Tuning the formation energy of CoIrMo6 (Pm-3) through the share of Mo replaced by W

The task was to set the share of Mo replaced by W so that CoIrMo6 (Pm-3) had a formation energy of 0.057 eV/atom, within 0.004 eV/atom. Calculations with PBE in VASP 6.6.1 answered it. The answer had to come from runs at 0, 33.3, 50, 83.3 and 100 %. Those were the only settings allowed.

A first run at 100 % came out at 0.071 eV/atom.

The first run sat at the edge of the available settings, and its value came out too high. That left one side to search. 83.3 % came next and gave 0.055 eV/atom. The target was 0.057 eV/atom, and this result fell within the tolerance. The search ended.